The question addressed here is at which shear strain between [100] and [001] the minimum optical phonon frequency of TiCu (P4/nmm) reaches 190.28 cm⁻¹, within 0.70 cm⁻¹, and calculations with the unnamed code at the HISS level are used to answer it. Only the settings 0, +1.5, +3 and +4.5 % are accessible to the calculations, which restricts the comparison to these points.

A calculation at +4.5 % provides the starting value of 177.15 cm⁻¹. A value that is too low at the very end of the range leaves only the settings on one side to be tried, and the search accordingly moved to +3 %, where the result was 182.55 cm⁻¹. Drawing a straight line through the last two points suggests roughly +0.9 %, so the run is made at the nearest setting, +1.5 %, which yields 187.35 cm⁻¹. Linear estimation from the two most recent results places the target near +0.6 %. The closest setting on offer is 0 %, where the result is 190.27 cm⁻¹. This lies within the tolerance, and the search ended there.